My goal was a volume per atom of 11.288 Å³ for GdGa3O6 (R3), within 0.020 Å³, by adjusting the strain along [0001] under uniaxial stress. I did the calculations in UPET at the PET-OMat-S level. Any run I do has to be at one of -2.4, -1.2, 0, +1.2 and +2.4 %, as no other settings are possible.

My first run, at −2.4 %, gave 11.053 Å³. The last result was too low, and since stretching a crystal usually gives it more volume, −1.2 % was the sensible next setting. That run gave 11.134 Å³. The last two runs, joined by a straight line, point to about +1.1 %. I went with +1.2 %, the closest I could do, which gave 11.295 Å³. Close enough to the target, so I stopped here.